# Which biaxial strain in the (10-10) plane gives Ga2O3 (R-3c) the wanted density

I want to know at which biaxial strain in the (10-10) plane the density of Ga2O3 (R-3c) reaches 6.455 g/cm³, within 0.010 g/cm³. I answer this with r2SCAN calculations in the unnamed code. The available runs cover -3.6, -2.4, -1.2 and 0 % and nothing in between.

Starting at -3.6 %, I obtain 6.729 g/cm³. With the value too high, I used what is known from physics: stretching a crystal usually lowers its density. That pointed me to -1.2 %, and the run gave 6.549 g/cm³. By a linear estimate from the last two runs, the target lies near +0.1 %. I run the closest available setting, 0 %, and get 6.457 g/cm³. That is close enough, so no further runs were needed.